Task: set the share of In replaced by Al so that the mean nearest-neighbour distance of In2SbP (P-4m2) is 2.532 Å, within 0.003 Å. Method: PET-MAD-S 1.6. Program: UPET 0.3.1. Runs are possible only at 0, 25, 50, 75 and 100 %.

At 100 %, the first run gives 2.481 Å. The value from the first run is too low. That run used an extreme setting, so only one direction is left. We take 50 % next. The result is 2.526 Å.

Not far enough yet. Going further, to 0 %, gives 2.650 Å. The results at 0 % and 50 % bracket the target. So 25 % is next. Result: 2.542 Å. The search ends without a match. The target 2.532 Å lies between the results for 25 % and 50 %. These are neighbouring settings. Both results miss the tolerance. Setting 50 % comes closest, at 2.526 Å. Linear interpolation gives about 41 %.